### Crystals that contain copper: selection of a crystal with a given bulk modulus

For 13 crystals that contain copper, the task is to find one whose bulk modulus equals 72.16 GPa within 4.00 GPa, by calculating the bulk modulus of single candidates in SevenNet with SevenNet-l3i5. For each candidate, the volume per atom has been obtained in earlier calculations. These values are listed here.

| candidate | volume per atom (Å³) |
|---|---|
| AlGaCu2O4 (Imm2) | 10.769 |
| ZnCuSn2O4 (P4mm) | 16.226 |
| ErYCu2 (Heusler) | 20.639 |
| Al2NiCu2 (R3m) | 12.783 |
| Cu2AgPt (R3m) | 14.535 |
| Ti2AlCu (Pmmm) | 15.132 |
| GaInCu2O4 (P-3m1) | 12.736 |
| CuBiO2 (P4mm) | 14.748 |
| VCr4CuS8 (F-43m) | 17.783 |
| CuPd5Sn6 (P-3m1) | 20.454 |
| Al2Cu2Pt (R3m) | 14.080 |
| MgZn3Cu2O6 (R3) | 12.201 |
| CuO (rock salt) | 9.508 |

In earlier results for crystals that contain copper, the volume per atom and the bulk modulus mostly move in opposite directions: a larger volume per atom goes with a lower bulk modulus. This trend is used in selecting the next candidate.

Starting with VCr4CuS8, a value of 89.64 GPa was obtained.

To bring the value down, the search moved to a larger volume per atom: CuPd5Sn6, with 20.454 Å³, gave 90.31 GPa.

Contrary to expectation, CuPd5Sn6 gave a result further from the target, so the volume per atom cannot serve as the sole guide. Further candidates are considered. Since the value was above the target, ErYCu2 was tried next, with a larger volume per atom of 20.639 Å³. The result was 71.47 GPa.

The value falls within the tolerance, so the search was stopped at this crystal.